Calculations with revPBE in ABINIT 10.8.3 are used to identify the biaxial strain in the (0001) plane that brings the minimum direct gap of NaYAsBr (R3m) to 2.013 eV, within 0.010 eV. The atomic positions and cell shapes were taken from earlier relaxations carried out with LDA. Results can be obtained at -2, -1, 0, +1 and +2 %, and at no other settings.

The first run, at 0 %, gives 2.182 eV. The value exceeds the target, but one run gives no indication of the direction to take. A second run at -1 % gives 2.101 eV. A linear estimate based on the last two results places the target near -2.1 %. The run is therefore made at -2 %, the closest available setting, and yields 2.012 eV. With this result the target of 2.013 eV is met within the tolerance, and the search is complete.

For reference, the runs are tabulated below in the order of their execution.

| strain (%) | minimum direct gap (eV) |
|---|---|
| 0 | 2.182 |
| -1 | 2.101 |
| -2 | 2.012 |